Using GPAW with r2SCAN, we search for the biaxial strain in the (010) plane that brings the volume per atom of AlGaIn6S8 (Amm2) to 26.16 Å³ within 0.05 Å³. Runs can be carried out only at -2.4, -1.2, 0, +1.2 and +2.4 %, with no intermediate settings.

A first calculation at −2.4 % returns 25.13 Å³. 0 % is chosen next because the value is too low and stretching a crystal usually gives it more volume. This run gives 25.61 Å³. From a straight line through the last two runs, the target lies near +2.8 %. Running at the nearest setting, +2.4 %, yields 26.17 Å³. The result is close enough to the target of 26.16 Å³, so no further runs are needed.